### GaCuS2 (I-42d) and its volume per atom: a scan of strain along [110] under uniaxial stress

At which strain along [110] under uniaxial stress does the volume per atom of GaCuS2 (I-42d) come to 18.519 Å³, within 0.010 Å³? Calculations with HISS+SOC, run in the unnamed plane-wave code, are used to find out. The settings open to calculation are limited to -3, -2, -1 and 0 %.

The first run, at 0 %, gives 18.685 Å³. At this stage the result is too high. It is known that stretching a crystal usually gives it more volume, so the search moved to -2 %, which gave 18.516 Å³. This meets the target within the tolerance, so the search is complete after two runs. An interpolation between the runs puts the point of exactly 18.519 Å³ at roughly -1.96 %.